Crystals of four elements: screening for a target reflectance at 589 nm

Which of 9 crystals of four elements has a reflectance at 589 nm of 13.8 %, within 0.8 %? We calculate the reflectance at 589 nm one candidate at a time with HSE06 in VASP. The candidates and their minimum direct gaps, known from earlier calculations, appear in the table.

| candidate | minimum direct gap (eV) |
|---|---|
| CuSiPS (R3m) | 1.87 |
| AlGaAu2Se4 (I-4) | 0.76 |
| Mg4ZnHgO6 (P-3m1) | 2.60 |
| Ba2TaBiO6 (C2/m) | 3.60 |
| CuSiBiS (R3m) | 1.14 |
| ZrSnPb2O6 (P4/mmm) | 3.59 |
| CdCu2SiTe4 (I-42m) | 1.31 |
| ScAg2BiS4 (P2/m) | 2.22 |
| ScAg2SbS4 (P2/m) | 1.63 |

The search relies on earlier results for crystals of four elements, in which a larger minimum direct gap mostly comes with a lower reflectance at 589 nm.

First we calculate ScAg2BiS4 and obtain 30.7 %.

The result is too high, so we move to a crystal with a larger minimum direct gap: Ba2TaBiO6, with 3.60 eV. It gives 13.8 %.

The result identifies this crystal as the one sought, which completes the search.